## Matching a wanted minimum direct gap across crystals that contain sulfur

Among 12 crystals that contain sulfur, we look for one with a minimum direct gap of 1.67 eV, to within 0.08 eV. Candidates are calculated one after another with RPBE in GPAW. Before these calculations, all structures were relaxed with a different method, PBEsol. The mean atomic mass of each candidate is already known and is listed below.

```
candidate           mean atomic mass (u)
Cs2Pt3Se2S2 (Fmm2)                   119
ZnS (P6_3mc)                          49
ZrSO (P2_13)                          46
YPS4 (I-4)                            41
GaInTeS (Pmn2_1)                      86
ZrHf3S8 (P-42m)                       74
CsCSN (Pnma)                          48
In2Au2S3O3 (C2)                       77
Mg2TeS (P3m1)                         52
Lu2ZnS4 (spinel)                      78
LiSbS2 (R-3m)                         48
ZnCdSi2S6 (R3)                        43
```

For crystals that contain sulfur, earlier results link mean atomic mass and minimum direct gap: where the mean atomic mass is higher, the minimum direct gap is mostly smaller. This trend guides the choice.

The first candidate is In2Au2S3O3, with a minimum direct gap of 0.99 eV.

Too low, so we move to a lower mean atomic mass. For Mg2TeS, with 52 u, the result is 1.66 eV.

The match is within the tolerance, so the search over crystals is complete.